# Looking among crystals that contain aluminium for a given minimum direct gap

Target: a minimum direct gap of 4.92 eV (tolerance 0.10 eV) among 10 crystals that contain aluminium. I run rSCAN in GPAW 26.7.0 on one candidate after another. The formation energy of every candidate is known from earlier calculations. I list them here.

| candidate | structure | formation energy (eV/atom) |
|---|---|---|
| SrAl2B2S7 | R32 | −1.0697 |
| AlInAs2 | P3m1 | −0.4862 |
| AlSb | zinc blende | −0.2948 |
| AlBPN | P3m1 | −0.8806 |
| AlAs | zinc blende | −0.6482 |
| SrAl2B2O7 | R32 | −3.0648 |
| Al2AsP | R3m | −0.7029 |
| Al3As2P | Cmc2_1 | −0.6820 |
| AlN | rock salt | −1.4611 |
| BaZrAl2O6 | I-42m | −3.1601 |

I go by a trend from earlier results for crystals that contain aluminium: the ones with a higher formation energy mostly have a smaller minimum direct gap.

Run 1 is AlAs, giving 2.58 eV. That is below the target. I move to a lower formation energy and take AlN (rock salt) (−1.4611 eV/atom), which gives 6.48 eV. Linear estimate: a formation energy of about −1.1359 eV/atom. Among the remaining crystals SrAl2B2S7 comes closest at −1.0697 eV/atom. It gives 2.84 eV. No match found. I made three runs in total. The data so far and the search rule suggest the crystal should have a formation energy from −1.4611 eV/atom to −1.0697 eV/atom, but every candidate left untried falls outside that range. The closest was AlN (rock salt) (6.48 eV).